Which of 14 crystals that contain tantalum has a mean nearest-neighbour distance of 2.1748 Å, within 0.0300 Å? The mean nearest-neighbour distance is calculated with r2SCAN in VASP, one candidate at a time. Below, each candidate is listed with its known mean atomic mass.

```
candidate	structure	mean atomic mass (u)
TiTa	P-6m2	114
Ta3As5	Pmmm	115
TaNbC2	Cm	74
TaNb3P3N	Pm	71
Ti2TaNbO8	Pmmm	41
TaW6	Fmmm	183
TaVO5	Pm	45
TaVCN	P-6	64
HfTaMo2	P4/mmm	138
RbLiTa2O6	P4/mmm	55
TiTaAlC	P-3m1	67
TaIr2Mo5	P-4m2	131
Ta3VC2	P3m1	103
Ba2TaBiO6	P4/mmm	76
```

The choice among crystals that contain tantalum is guided by earlier results. Within crystals that contain tantalum, a higher mean atomic mass mostly comes with a larger mean nearest-neighbour distance.

For TaVO5, the first candidate, the mean nearest-neighbour distance comes out as 1.8190 Å.

Since the value is below the target, Ba2TaBiO6 is chosen for its higher mean atomic mass of 76 u. Its result is 2.2558 Å.

A linear estimate from the last two results gives a mean atomic mass of about 70 u. Of the remaining candidates, TaNb3P3N (71 u) is closest. It yields 2.4142 Å.

The result for TaNb3P3N moved away from the target, against the rule of thumb. So the mean atomic mass is not all that counts, and the search goes on. Since the value is above the target, RbLiTa2O6 is chosen for its lower mean atomic mass of 55 u. Its result is 2.1559 Å.

The search ends with this crystal, which meets the target of 2.1748 Å after four runs.